This entry seeks the shear strain between [11-20] and [1-100] at which Ba2SrFe3O9 (P-3m1) has a mean nearest-neighbour distance of 2.1092 Å. A deviation of 0.0006 Å is accepted. The runs use r2SCAN in the unnamed plane-wave code. Each run must use one of the settings 0, +0.75, +1.5 and +2.25 %.

Starting at +0.75 % gives a value of 2.1074 Å. The value is too low. One run gives no direction. The second run, at +2.25 %, yields 2.0628 Å. The last change made matters worse. The setting 0 % lies on the other side. It yields 2.1104 Å. The results for 0 % and +0.75 % straddle 2.1092 Å. The two settings are neighbours, so no setting lies between them. Neither result is close enough. The closest setting is 0 %, with a value of 2.1104 Å. The target would be reached at about +0.30 % on a straight line.